# The density of HfFe2 (P6_3/mmc) as a function of biaxial strain in the (0001) plane

We seek the biaxial strain in the (0001) plane that brings the density of HfFe2 (P6_3/mmc) to 11.86 g/cm³. The tolerance is 0.03 g/cm³. Calculations use PET-OMat-S in UPET 0.3.1. Calculations are available only at -2, -1, 0, +1 and +2 %.

At +2 %, the result is 11.22 g/cm³. So far the value is too low. The next setting is 0 %, chosen because stretching a crystal usually lowers its density. It gives 11.53 g/cm³. The last two runs suggest, by a straight line, about -2.1 %. The closest setting we can use is -2 %. It yields 11.86 g/cm³. The result lies within the tolerance. The search ends after three runs.